Calculations with PET-OMAD-S+D3(BJ) in UPET 0.3.1 tell us at which pressure the volume per atom of SiTeO4 (Cmmm) equals 10.735 Å³ within 0.050 Å³. The available runs use 0, 5, 10, 15 and 20 GPa, and nothing lies in between.

The search begins at 0 GPa, which gives 10.984 Å³. So far the value is too high. We know that pressure lowers the volume per atom. This points to 10 GPa as the next setting, and it yields 10.494 Å³. The last two runs, joined by a straight line, point to about 5.1 GPa. At 5 GPa, the nearest available setting, we find 10.729 Å³. This meets the target of 10.735 Å³ within the tolerance, after three runs in total.